Among 12 crystals that contain germanium, a crystal with a volume per atom of 14.957 Å³, within 0.600 Å³, is sought. The candidates are calculated individually with PBEsol in VASP 6.6.1.

Known values of mean atomic mass for the candidates are listed in the following table.

| candidate | mean atomic mass (u) |
|---|---|
| Si2Ge3Sn3 (Fmm2) | 78.8 |
| SrAl2Ge2O8 (P-3) | 31.9 |
| Ni3RuSi3Ge (R3) | 54.3 |
| Sc2Ge2O7 (C2/m) | 31.6 |
| La3Ag3Si2Ge (P-6) | 96.6 |
| LiAg2Ge (Heusler) | 73.8 |
| Si2Ge3Sn3 (P3m1) | 78.8 |
| Co6Ni2SiGe3 (Pm) | 59.7 |
| CrGeTeSe (R3m) | 82.8 |
| Al3Mo3SiGe2 (C2) | 60.2 |
| La2Zn3Ni4Ge3 (P6/mmm) | 77.2 |
| SiGe2SnO8 (P-1) | 35.0 |

For crystals that contain germanium, previous results indicate that the volume per atom is mostly larger where the mean atomic mass is higher. The choice of candidates is guided accordingly.

The search starts with Si2Ge3Sn3 (Fmm2), and the result is 26.180 Å³. Being too high, the last result points to a lower mean atomic mass. SiGe2SnO8, with 35.0 u, is calculated next and gives 9.663 Å³. The straight line through the two most recent results reaches the target near a mean atomic mass of 49.0 u. Ni3RuSi3Ge, with 54.3 u, is the closest candidate left. Its result is 11.847 Å³. The last value being too low, Al3Mo3SiGe2 follows, with a higher mean atomic mass of 60.2 u. It returns 14.550 Å³. Since the value is sufficiently close to the target of 14.957 Å³, this is the crystal that was being looked for. The search required four runs.